### Dependence of the volume per atom of WP (WC type) on the strain along [11-20] under uniaxial stress

The aim is to find the strain along [11-20] under uniaxial stress at which the volume per atom of WP (WC type) reaches 14.610 Å³, within 0.010 Å³. Calculations with PBE in VASP are used to answer this. Calculations are available only at the settings -2, -1, 0, +1 and +2 %.

A first calculation at 0 % gives a value of 14.656 Å³. At this stage the value was too high. It is known that stretching a crystal usually gives it more volume. The search therefore turned to -1 %, and the result was 14.585 Å³. The search ends without a suitable setting. The target of 14.610 Å³ falls between the results for the neighbouring settings -1 % and 0 %, yet both lie outside the tolerance. The nearest result is that of -1 %, at 14.585 Å³, and linear interpolation places the target at about -0.6 %.